Which biaxial strain in the (010) plane gives NiAg2Pd (Pmmm) a density of 9.970 g/cm³, within 0.009 g/cm³? We answer this with SevenNet-l3i5 calculations in SevenNet. Here the calculation accepts only a few settings, namely -0.8, 0, +0.8 and +1.6 %.

We begin at 0 %, which gives 10.032 g/cm³. So far the result is too high. We know that stretching a crystal usually lowers its density. This points us to +0.8 %, and the run there gives 9.975 g/cm³. With this value inside the tolerance, the search is complete after two runs.